I wanted the share of Li replaced by Na at which LiCl (rock salt) has a refractive index of 1.646, to within 0.007. To find it, I ran PBEsol in Quantum ESPRESSO. Runs are possible at 0, 25, 50 and 75 % and at no other settings.

First run: 25 %, result 1.702.
Since the result is too high and I could not yet tell which way to move, I tried 50 %: 1.663.
I kept going the same way, to 75 %, and got 1.630.
The two neighbouring settings 50 % and 75 % enclose the target of 1.646, but both results miss it by more than the tolerance. The best I have is 75 %, which gives 1.630. By linear interpolation, the target would sit at about 63 %.